Tuning the volume per atom of ScAu (CsCl type) by share of Au replaced by Cu

The workflow varies the share of Au replaced by Cu for ScAu (CsCl type). It stops when the calculated volume per atom is within 0.1 Å³ of 18.3 Å³. All runs use r2SCAN in GPAW. Calculations are restricted to the settings 0, 25, 50, 75 and 100 %.

The starting setting is 0 %. The calculated value there is 19.4 Å³. The first run used the setting at one end of the range, and its value is too high. Only settings on one side of it remain. The next run uses 25 %. It gives 18.9 Å³. The last two results define a straight line. This line meets the target at about 55 %. The next run uses the nearest setting, 50 %, and gives 18.3 Å³. The result is close enough to the target. The search finishes after three runs.